Si2CN4 (P2_1/m): finding the strain along [010] under uniaxial stress that gives a target band gap

The aim was a band gap of 2.32 eV for Si2CN4 (P2_1/m), within 0.03 eV, by varying the strain along [010] under uniaxial stress. Calculations used RPBE in Quantum ESPRESSO. The crystal structures had been relaxed beforehand with PBEsol. Only -1, 0, +1 and +2 % are available as settings for the runs.

The run at 0 % gives 2.13 eV. This is too low. To find the direction, we made a second run at +2 %, which gives 1.77 eV. A straight line through the last two runs points to about −1.1 %. The run at −1 %, the nearest setting, gives 2.31 eV. This meets the target within the tolerance. The search required three runs.

We list the runs in the table below. They appear in the order in which they were made.

| strain (%) | band gap (eV) |
|---|---|
| 0 | 2.13 |
| 2 | 1.77 |
| −1 | 2.31 |